This search concerns Ti2CrN3 (Immm) and its maximum atomic spin moment. The target is 1.987 μB, with a tolerance of 0.005 μB. The setting to vary is the biaxial strain in the (001) plane, and the runs use PBEsol in GPAW 26.7.0. We can run calculations at the following settings only: -1.6, -0.8, 0, +0.8 and +1.6 %.

The first run is at -0.8 %. It gives 1.943 μB. The result is below the target. A single run gives no direction. So a second run follows at +0.8 %, and it gives 1.987 μB. The result falls inside the tolerance. The search is complete.